At what biaxial strain in the (001) plane does the mean nearest-neighbour distance of NiPt3Si4 (Pmc2_1) come to 2.3872 Å, within 0.0010 Å? Calculations with PBE in SIESTA will settle this. It is worth stating the constraint explicitly: the only settings available for runs are -1.5, -0.75, 0, +0.75 and +1.5 %.

The first run, at +1.5 %, gives 2.4115 Å. The value so far is too high. Since stretching a crystal usually moves its atoms apart, the next setting should lie on the side this indicates, and so we take +0.75 %, which gives 2.4068 Å.

A straight line through the last two runs reaches the target at about −2.38 %. The nearest available setting is −1.5 %, and it gives 2.3866 Å. That lies within the tolerance of the target, so the search ends here.